# Selecting from crystals that contain vanadium by elastic constant C12

We search 11 crystals that contain vanadium for one with an elastic constant C12 of 170.3 GPa (to within 3.0 GPa), calculating candidates one by one with PBEsol in CP2K.

We start from the formation energy of the candidates, as found in earlier calculations.

```
candidate     structure  formation energy (eV/atom)
VNiAs      half-Heusler                     −0.1949
VCoSn      half-Heusler                     −0.0296
VFeBi      half-Heusler                      0.2880
VMoSi      half-Heusler                      0.3582
V2FeMo          Heusler                     −0.1477
VFeP       half-Heusler                     −0.7725
VN            rock salt                     −1.2500
TaVC2            P4/mmm                     −0.5902
Zr3VC4            Pm-3m                     −0.6943
VNiSb      half-Heusler                     −0.0553
VFeSb      half-Heusler                     −0.1292
```

We are guided by a trend from earlier results for crystals that contain vanadium: a higher formation energy mostly comes with a lower elastic constant C12.

Starting with VNiSb, we obtain an elastic constant C12 of 99.1 GPa.

The value is too low, and Zr3VC4, having a lower formation energy of −0.6943 eV/atom, is therefore examined. It gives 115.1 GPa.

The result is below the target. Next is VN, with a lower formation energy of −1.2500 eV/atom, giving 170.4 GPa.

The search ends here, since this crystal is the one that matches 170.3 GPa.